Selecting from crystals of space group P-3m1 a crystal with a required refractive index

Which of 12 crystals of space group P-3m1 has a refractive index of 2.117, within 0.020? To find out, the refractive index was calculated for one candidate after another with PBEsol in the unnamed plane-wave code.

For each of the candidates, the band gap is known from previous calculations. These values are given below.

<table>
<tr><th>candidate</th><th>band gap (eV)</th></tr>
<tr><td>Y2O3</td><td>4.13</td></tr>
<tr><td>Ba3HfSn2O9</td><td>2.66</td></tr>
<tr><td>Sr3SeS2</td><td>2.11</td></tr>
<tr><td>CsAu3Se2</td><td>1.44</td></tr>
<tr><td>SrMg2F6</td><td>5.95</td></tr>
<tr><td>Ba3TiSn2O9</td><td>2.69</td></tr>
<tr><td>Ba3ZrSn2O9</td><td>2.82</td></tr>
<tr><td>Cs2PdC2</td><td>1.62</td></tr>
<tr><td>Ca2CdO3</td><td>2.44</td></tr>
<tr><td>Y2S3</td><td>1.61</td></tr>
<tr><td>MgHfIn2O6</td><td>1.46</td></tr>
<tr><td>Y2CN2O2</td><td>3.91</td></tr>
</table>

Earlier results for crystals of space group P-3m1 show that those with a larger band gap mostly have a lower refractive index, and this was used to guide the choice of candidates.

The calculation for Ba3ZrSn2O9, the first candidate, gives 2.171. The value is above the target, so the next candidate has a larger band gap. This is Y2O3 (4.13 eV), which gives 2.122. The result is within the tolerance of the target, which means this is the crystal being looked for. The search took two runs.